## Searching among point defects in crystals that contain antimony for a wanted change in volume per atom

The task is to pick, from 9 point defects in crystals that contain antimony, the one whose change in volume per atom is 1.252 % within 0.050 %. We work through the candidates one by one, using PBEsol in the unnamed code.

From earlier calculations, we already know the distance to the site's neighbours of each candidate. They are listed here.

```
candidate	crystal structure	defect	mean distance to neighbours (Å)
Na2BiSbO4	C2	F-doped, cell of 32 atoms	2.3476
CdSbO3	R3	Al-doped, cell of 40 atoms	2.0183
AlGaInSb3	Cm	Si-doped, cell of 36 atoms	2.5042
Ga6Sb3As2P	Cm	Sn-doped, cell of 24 atoms	2.5974
EuZn2Sb2	P-3m1	Cu-doped, −2% biaxial strain in the (0001) plane, cell of 30 atoms	2.6348
GaInSb2	R3m	Ge-doped, cell of 32 atoms	2.7061
InSb	zinc blende	Au-doped, cell of 32 atoms	2.6565
AlSb	zinc blende	Pb-doped, cell of 54 atoms	2.9137
ZnSnSb2	I-42d	Ge-doped, cell of 40 atoms	2.6781
```

Among point defects in crystals that contain antimony, earlier results show that the change in volume per atom is mostly larger when the distance to the site's neighbours is larger. This guides our choice of candidate. We start with Ge-doped GaInSb2. The calculation gives -0.468 %. We are below the target, so we go to Pb-doped AlSb, whose distance to the site's neighbours of 2.9137 Å is larger. This gives 1.266 %. This lies within the tolerance, so the search ends with this crystal.